# A crystal with the wanted electron affinity, picked from films that contain gallium

Looking for an electron affinity of 3.771 eV within 0.040 eV among 14 films that contain gallium, calculating one candidate at a time with PBEsol in SIESTA 5.4.2.

Earlier calculations give the band gap for all candidates, collected in this table.

```
candidate          crystal structure    film  band gap (eV)
GaAs(10-10)                 wurtzite  10.3 Å            1.1
GaInSbAs(11-20)                 P3m1   8.6 Å            1.2
GaAlN2(110)                   P4/mmm   4.1 Å            1.2
Ga3InN4(010)                      Cm   8.2 Å            1.2
AlGa2AsP2(100)                 I-4m2   5.9 Å            0.2
Ga2In3As2P3(010)                Imm2   8.2 Å            0.9
AlGaAsN(11-20)                  P3m1   3.6 Å            2.2
ScGaO3(10-10)               P6_3/mmc   8.6 Å            1.4
Al2GaSbAs2(11-20)               P3m1   8.3 Å            0.9
Ga4InP5(11-20)                   R3m   7.8 Å            1.2
GaIn4Sb5(11-20)                  R3m   9.1 Å            0.8
Ga3InSbAs3(010)                   Cm   4.2 Å            1.6
AlGa2P3(100)                   I-4m2   3.9 Å            2.0
Al2Ga3P5(11-20)                  R3m   3.9 Å            1.9
```

For films that contain gallium, past results show band gap and electron affinity mostly moving in opposite directions: a larger band gap, a smaller electron affinity. That steers the search.

First candidate: GaInSbAs(11-20), with an electron affinity of 3.686 eV.

Too low, so we chose GaAs(10-10), with a smaller band gap of 1.1 eV. It gives 3.801 eV.

This is the crystal we were looking for, found after two runs.